We look for a crystal among 14 crystals that contain gallium whose refractive index is 2.576, to within 0.030. Each candidate is calculated in turn, using r2SCAN in the unnamed code.

The band gap of each candidate is known from earlier calculations. The values are listed below.

| candidate | structure | band gap (eV) |
|---|---|---|
| Ga3AsP2O12 | C2 | 4.653 |
| Li2Ga2Se3S | C2 | 2.889 |
| YSc3GaN5 | R3m | 0.705 |
| AlGaIn2P4 | Cm | 1.655 |
| Zn2GaCuS4 | I-42m | 1.748 |
| AlGa4N5 | I-4m2 | 2.584 |
| AlGaCu2S4 | I-4 | 1.708 |
| GaCuSiSe4 | I-4 | 1.881 |
| Y2Sc2Ga3N7 | Imm2 | 1.381 |
| YScAlGaN4 | Cm | 1.851 |
| AlGaHgSe2 | C2/m | 1.829 |
| GaAg2BS4 | I-4 | 2.108 |
| GaAg2BSe4 | I-4 | 1.335 |
| TaNbGa2O8 | P2 | 3.751 |

Earlier results indicate a rule for crystals that contain gallium. Those with a larger band gap mostly show a lower refractive index. The search relies on this rule.

First, AlGa4N5 is calculated. The result is 2.281.

The value is below the target. The next candidate needs a smaller band gap. Zn2GaCuS4 has 1.748 eV and gives 2.509.

From a linear estimate through the last two points, the target lies at a band gap of about 1.502 eV. Y2Sc2Ga3N7, at 1.381 eV, comes closest and returns 2.957.

The target is estimated at a band gap of about 1.693 eV by a straight line through the last two points, and AlGaCu2S4, with 1.708 eV, is the closest remaining choice. It gives 2.579.

This crystal meets the requirement. The search ends after four runs.